**Setting share of Hf replaced by Zr so that HfN (rock salt) has the wanted lattice parameter a**

Question: at which share of Hf replaced by Zr does the lattice parameter a of HfN (rock salt) reach 4.5730 Å, within 0.0030 Å? Answered with PBE calculations in Quantum ESPRESSO 7.5. Runs are limited to 0, 25, 50, 75 and 100 %.

First run at 25 %: 4.5582 Å.

The value is below the target, and the direction is not yet known. Second run at 75 % gives 4.5868 Å.

A straight line through the last two runs reaches the target at about 51 %. Nearest available setting: 50 %, giving 4.5725 Å.

This is within the tolerance, so the search ends.